One at a time, 12 crystals of space group C2 that contain sulfur are calculated with MACE-MPA-0+D3(BJ) in MACE 0.3.16 until one has a Debye temperature of 312.47 K, within 7.00 K.

Known values of mean nearest-neighbour distance from earlier calculations:

| candidate | mean nearest-neighbour distance (Å) |
|---|---|
| AlGaP2S8 | 2.087 |
| Lu4S5O | 2.437 |
| Al2Ag2SeS3 | 2.348 |
| In2Cu2TeS3 | 2.381 |
| In2CdSe2S2 | 2.536 |
| Hg3TeS2 | 2.491 |
| InAgTeS | 2.607 |
| Hg3SeS2 | 2.446 |
| Na2Al2SeS3 | 2.396 |
| Lu4SO5 | 2.191 |
| La4SeSO12 | 1.936 |
| Ge2SnS6 | 2.261 |

The choice is guided by earlier results for crystals of space group C2 that contain sulfur: where the mean nearest-neighbour distance is larger, values of Debye temperature are mostly lower. For Al2Ag2SeS3, the first candidate, the Debye temperature is 217.24 K. The value is too low, so AlGaP2S8 is tried next for its smaller mean nearest-neighbour distance of 2.087 Å. It gives 312.44 K. That meets the target of 312.47 K, and the search stops after two runs.